Finding the share of Ga replaced by In that gives GaP (wurtzite) a chosen lattice parameter a

The task is to find the share of Ga replaced by In at which GaP (wurtzite) has a lattice parameter a of 4.14 Å, within 0.02 Å. Calculations with PBE, run in VASP, provide the answer. The available runs cover 0, 33.3, 66.7, 83.3 and 100 % and nothing in between.

The search opens at 66.7 %, where the result is 4.10 Å. The value is below the target. One point gives no direction, so we try 100 % next and get 4.21 Å. A linear estimate based on the last two runs lands at about 79 %, so the next run uses 83.3 %, the nearest available setting. It gives 4.15 Å. With the target reached within the tolerance, no further runs are needed. In total the search took three runs.